Finding the thickness of a film with (110) faces that gives MgCdTe2 (I-42d) a desired electron affinity

Here the question is at which thickness of a film with (110) faces the electron affinity of MgCdTe2 (I-42d) comes to 3.64 eV (within 0.01 eV). Calculations with PBEsol in GPAW provide the answer. Runs are available at 4.6, 6.9, 9.1 and 11.4 Å and at no other settings.

Our first calculation was done at 4.6 Å. It yields 3.29 eV. Because the first run was already at a limit of the range and came out too low, the remaining choices all fall on one side. 9.1 Å was next in line and produced 3.64 eV. This meets the target of 3.64 eV within the tolerance, which concludes the search.